Which of 10 crystals that contain lanthanum has a mean nearest-neighbour distance of 2.76 Å, within 0.03 Å? The mean nearest-neighbour distance is calculated for one candidate at a time, with PBEsol in Quantum ESPRESSO.

The candidates are listed below together with their known mean atomic mass.

| candidate | structure | mean atomic mass (u) |
|---|---|---|
| LaSc3N4 | P-43m | 41 |
| LaAlSe3 | R-3c | 81 |
| KLaBrN | R3m | 68 |
| LiLa4AuO8 | Cmmm | 63 |
| LiLaCu2P2 | P-3m1 | 56 |
| LaTaN2O | Fmmm | 73 |
| LaSb5O12 | R-3m | 52 |
| La2ScGa9 | P-3m1 | 79 |
| KLaNb2O6 | I-42m | 46 |
| La4FeRu3Si4 | I-42m | 86 |

Earlier results for crystals that contain lanthanum show that those with a higher mean atomic mass mostly have a larger mean nearest-neighbour distance. This was used to guide the choice of candidates.

LiLaCu2P2 is calculated first. A mean nearest-neighbour distance of 2.49 Å is obtained.

Since the value is too low, a candidate with a higher mean atomic mass is chosen. KLaBrN (68 u) gives 2.77 Å.

The target 2.76 Å is thereby met, so this crystal was taken as the one looked for.